**Finding the biaxial strain in the (11-20) plane that sets the minimum direct gap of Al2O3 (R-3c)**

For Al2O3 (R-3c) we seek the biaxial strain in the (11-20) plane that brings its minimum direct gap to 7.97 eV, allowing a tolerance of 0.02 eV. The calculations are run with HSE06 in the unnamed code. All geometries were taken from earlier relaxations with r2SCAN. We are restricted to the settings -0.75, 0, +0.75 and +1.5 %, since runs are possible at these and at no others.

Starting at 0 %, the result is 8.10 eV. Too high so far. To learn which way the value moves, we add a run at +1.5 %, which yields 7.77 eV. From a linear estimate, about +0.59 % should hit the target. The closest available setting is +0.75 %, and its result is 7.96 eV. The value is now close enough to 7.97 eV, and no further runs are needed.